# Locating the share of Si replaced by Sn that yields a desired lattice parameter b for Si3GeO8 (Immm)

At which share of Si replaced by Sn does the lattice parameter b of Si3GeO8 (Immm) reach 6.708 Å, within 0.030 Å? We answer this with PBE calculations in ABINIT. The accessible settings are restricted to 0, 33.3, 66.7 and 100 %.

The search begins at 66.7 %, with a result of 6.542 Å. The value is too low. To learn which way to move, a second run at 33.3 % is made, giving 6.202 Å.

That step was in the wrong direction. A run on the opposite side, at 100 %, yields 6.717 Å. This value falls inside the tolerance, which concludes the search. Exactly 6.708 Å would follow at approximately 98.3 %, by interpolation between runs.